**Search among crystals that contain chromium by quasiparticle mass enhancement**

Sought is the one among 13 crystals that contain chromium whose quasiparticle mass enhancement equals 1.46 within 0.03. Each candidate is calculated in turn with PBEsol+DMFT using w2dynamics 1.1.5 on the bands of Quantum ESPRESSO 7.5. All calculations use structures relaxed beforehand with r2SCAN. DMFT describes the paramagnet at 600 K. For each candidate, earlier calculations provide the maximum instantaneous d-shell moment:

```
candidate         max. instantaneous moment of a d shell (μB)
Cr3Sn (P6_3/mmc)                                          2.0
CrMoP2 (P-3m1)                                            2.0
Cr3W2N5 (P-6m2)                                           2.5
TaCrN (P4/nmm)                                            1.9
CrP (NiAs type)                                           1.9
MgCr4Ga (P4/nmm)                                          2.5
CrIr (P4/mmm)                                             2.1
Cr2B (I4/mcm)                                             1.9
CrMoP2 (P-6m2)                                            2.0
CrB2 (P6/mmm)                                             2.2
Cr2Ga (I4/mmm)                                            2.0
Cr2Al (I4/mmm)                                            2.0
ZnCr4Ga (P4/nmm)                                          2.3
```

Guiding the choice is a trend seen in earlier results for crystals that contain chromium: a larger maximum instantaneous d-shell moment mostly goes with a larger quasiparticle mass enhancement. First comes Cr2Ga, whose quasiparticle mass enhancement comes out as 1.35. This is too low, so a crystal with a larger maximum instantaneous d-shell moment comes next: CrB2, whose maximum instantaneous d-shell moment is 2.2 μB. It gives 2.64. With the value above the target, CrIr is tried next for its smaller maximum instantaneous d-shell moment of 2.1 μB. The result is 1.47. This is the crystal that was looked for, and the search ends here.